Which of these 11 crystals of three elements reaches a density of 8.2 g/cm³, within 0.1 g/cm³? We find out by running PBEsol in VASP on one candidate after another. Each candidate's mean atomic mass is known in advance, and the table lists it.

```
candidate,structure,mean atomic mass (u)
LiAl2Cu,P-3m1,31.11
LiNbF3,R-3,31.37
Pb4Se3S,P4/mmm,137.22
Ge5SnN8,Pm,42.42
Mn2PI,P3m1,66.94
V3Ga3As8,P-6,68.67
Si5Ge5C2,Pm,43.97
Na2PtH4,I4/mmm,35.01
ZnHg3Se4,P-43m,122.88
CsAs4F13,I-4,37.75
Li2MgAg3,P-3m1,60.30
```

For crystals of three elements, earlier results suggest a simple rule: a higher mean atomic mass mostly means a higher density. We follow it here.

1. First up is Ge5SnN8, with a density of 5.4 g/cm³.
2. The value is too low. Going to a higher mean atomic mass, the next candidate is ZnHg3Se4 at 122.88 u, giving 7.5 g/cm³.
3. Below the target, so we choose Pb4Se3S, whose mean atomic mass of 137.22 u is higher, and obtain 8.2 g/cm³.

This crystal meets the target, and we stop after three runs.